## Searching among crystals that contain tellurium for a chosen maximum zone-centre phonon frequency without LO shift

This search runs through 14 crystals that contain tellurium, one calculation at a time, until one has a maximum zone-centre phonon frequency without LO shift of 140 cm⁻¹, within 6 cm⁻¹. All calculations use PET-OMAD-S in UPET. For each of the candidates, the mean nearest-neighbour distance is known from previous calculations:

```
candidate,structure,mean nearest-neighbour distance (Å)
Au2SnPbTe4,I-4,2.7844
GeBi2Te2Se2,Imm2,2.7800
Zn4TeSe2S,Amm2,2.4046
Zn4SnTe4Se,R3m,2.6939
ZrTe,WC type,2.8965
BiTe,rock salt,3.1938
CdPbTe2,P3m1,2.8846
CdPb2Te2S,P-3m1,2.9816
MgZnTe2,R3m,2.6709
KLaSn2Te6,P4/mmm,3.1218
CsBiTe2,R-3m,3.3017
NbTe4,P4/mcc,2.8728
Rb2Cu2TeSe,P4mm,2.8582
ZnHg5Te6,P31m,2.7426
```

Among crystals that contain tellurium, a larger mean nearest-neighbour distance has mostly gone together with a lower maximum zone-centre phonon frequency without LO shift in earlier results, and the search makes use of this.

1. Starting with Rb2Cu2TeSe, we find a maximum zone-centre phonon frequency without LO shift of 148 cm⁻¹.
2. This is too high, so the next candidate should have a larger mean nearest-neighbour distance: ZrTe, with 2.8965 Å. It gives 210 cm⁻¹.
3. Contrary to what the mean nearest-neighbour distance suggested, ZrTe takes the result further from the target. The rule of thumb has its limits, and we carry on. To bring the value down toward the target, we take BiTe, with a larger mean nearest-neighbour distance of 3.1938 Å. Its result is 108 cm⁻¹.
4. A straight line through the last two results puts the target at a mean nearest-neighbour distance of about 3.1005 Å. Of the candidates left, KLaSn2Te6 comes nearest (3.1218 Å), and it gives 141 cm⁻¹.

The target of 140 cm⁻¹ has now been reached closely enough, and this crystal ends the search after four runs.